For ZrNbSnPbO6 (Imm2), the strain along [100] under uniaxial stress giving a volume per atom of 13.843 Å³, with a tolerance of 0.005 Å³, was searched for. The calculations were carried out at the PBEsol level using VASP. Only the settings -1.5, 0, +1.5 and +3 % can be used for the runs.

A first calculation was made at 0 %, yielding 13.877 Å³.

A value that is too high has been obtained up to this point. Since stretching a crystal usually gives it more volume, the setting -1.5 % is selected next, and the result is 13.842 Å³.

The target of 13.843 Å³ is thus met within the tolerance, and the search is ended after two runs.